### Screening crystals that contain germanium for a set value of minimum direct gap

We look for a crystal among 9 crystals that contain germanium with a minimum direct gap of 6.351 eV, to within 0.100 eV. Each run covers one candidate, with HSE03 in VASP. Relaxation of the structures was done earlier, with r2SCAN. Known mean atomic masses of the candidates:

<table>
<tr><th>candidate</th><th>structure</th><th>mean atomic mass (u)</th></tr>
<tr><td>Sc2SiGeO7</td><td>Cm</td><td>27.51</td></tr>
<tr><td>Ge4SnTe4Se</td><td>R3m</td><td>99.86</td></tr>
<tr><td>MnGeO3</td><td>R-3</td><td>35.11</td></tr>
<tr><td>Si7Ge9</td><td>Cm</td><td>53.14</td></tr>
<tr><td>Si13Ge</td><td>R3</td><td>31.27</td></tr>
<tr><td>SiGe7</td><td>Cmm2</td><td>67.06</td></tr>
<tr><td>Hf2SiGeO8</td><td>Imm2</td><td>48.81</td></tr>
<tr><td>GeC</td><td>P6_3mc</td><td>42.32</td></tr>
<tr><td>SiGeSn2O8</td><td>Imm2</td><td>38.84</td></tr>
</table>

In earlier results for crystals that contain germanium, the minimum direct gap is mostly smaller where the mean atomic mass is higher. This is used to pick candidates. The first candidate is SiGe7, with a minimum direct gap of 0.433 eV. The result is below the target, so the next candidate has a lower mean atomic mass. Sc2SiGeO7, at 27.51 u, gives 6.296 eV. That matches the target of 6.351 eV, so this crystal is the one sought. The search ends after two runs.